This search runs through 11 crystals of space group R3m one at a time, calculating the Debye temperature with r2SCAN in the unnamed code, until one gives 634 K within 10 K.

Known values of the volume per atom, from previous calculations, for all candidates:

| candidate | volume per atom (Å³) |
|---|---|
| ZnS | 19.6 |
| MgGaInSe4 | 25.9 |
| CdTe | 35.3 |
| GeSe | 23.7 |
| BiSb7 | 32.5 |
| MgGa2O4 | 10.2 |
| Ga3InSbP3 | 23.6 |
| AlIn3Sb3As | 31.9 |
| MnInAsSe | 27.2 |
| MgGaInS4 | 21.6 |
| MgGaInO4 | 11.6 |

The choice of the next candidate follows a trend from earlier results for crystals of space group R3m: where the volume per atom is larger, the Debye temperature is mostly lower.

The first candidate is BiSb7. Its Debye temperature comes out as 182 K.

Since the value is below the target, the search moves to a smaller volume per atom. MgGa2O4, at 10.2 Å³, yields 630 K.

The crystal meets the criterion, so no further candidate is needed. Total: two runs.